The search looks among 12 crystals that contain cobalt for one with a mean nearest-neighbour distance of 2.393 Å, to within 0.010 Å. Candidates are calculated one after the other with PBE in VASP 6.6.1.

The candidates and their known mean atomic mass are as follows:

| candidate | structure | mean atomic mass (u) |
|---|---|---|
| CoNi2Si6 | I4/mmm | 38 |
| CoCu | Cm | 61 |
| FeCo | Cmme | 57 |
| Co4NiSi10 | R-3m | 38 |
| Mg2Co3GeO6 | P3m1 | 33 |
| Fe6Co2Ni3Pt | Pm | 69 |
| CoPdAs | Pnma | 80 |
| CoSbS | Pmn2_1 | 71 |
| ZnCo | NiAs type | 62 |
| AlCo2Ag2As | P3m1 | 73 |
| CoNi6IrSi4Ge4 | Pm | 63 |
| CoAgAu2Sn4 | P2/m | 129 |

For crystals that contain cobalt, earlier results suggest that the mean nearest-neighbour distance is mostly larger where the mean atomic mass is higher. The choice of candidates follows this trend.

For the first candidate, Mg2Co3GeO6, the result is 2.139 Å.

Since the value is too low, the search turns to a higher mean atomic mass, choosing CoPdAs (80 u). It gives 2.389 Å.

Since the value is within the tolerance, this crystal is the answer, and no further crystals need to be checked.